Calculations with PBEsol in VASP are used to find the biaxial strain in the (001) plane at which Al2GeSe (I-42d) has a band gap of 1.061 eV, to within 0.010 eV. No settings other than -2.4, -1.6, -0.8 and 0 % were considered in the runs.

The first calculation, at 0 %, results in 1.133 eV. Since the value at the extreme setting was already too high, the search is limited to the settings on one side. -1.6 % is tried next and gives 0.996 eV.

From the last two runs, a straight line suggests about -0.84 %. The closest setting available is -0.8 %, which yields 1.067 eV. With this, the tolerance is satisfied. In total, three runs were made.